# The ionisation energy of films that contain boron: a search for a target value

Here we search among crystals. There are 8 films that contain boron to choose from. We want an ionisation energy of 5.514 eV (within 0.060 eV). Each calculation uses VASP with LAK and covers one candidate. The crystal structures were relaxed beforehand, with PBEsol. Earlier calculations give the band gap of each candidate. They are listed below.

```
candidate	crystal structure	film	band gap (eV)
AlB3PN3(010)	Cm	7.0 Å	1.3
BN(110)	zinc blende	5.1 Å	3.4
AlB2N3(100)	I-4m2	8.1 Å	1.8
B3BiSbAs(11-20)	P3m1	7.3 Å	0.5
AlBN2(11-20)	P3m1	4.3 Å	2.4
B2PN(11-20)	R3m	8.7 Å	0.7
LiBeBO3(010)	P-1	11.9 Å	5.2
BP(110)	–	10 Å, P at the surface	1.0
```

We can use a trend seen in films that contain boron. Those with a larger band gap mostly have a higher ionisation energy.

We begin with B3BiSbAs(11-20). Its calculated ionisation energy is 4.751 eV.

With the result below the target, the search moved to AlBN2(11-20), whose band gap is larger at 2.4 eV, and obtained 5.149 eV.

Since the value is too low, a crystal with a larger band gap is chosen next. This is BN(110), with 3.4 eV, and it gives 6.772 eV.

So far, nothing fits. Our rule, applied to the results, narrows the band gap to the range from 2.4 eV to 3.4 eV. We have no untried crystal in that range. The best we found was AlBN2(11-20), at 5.149 eV.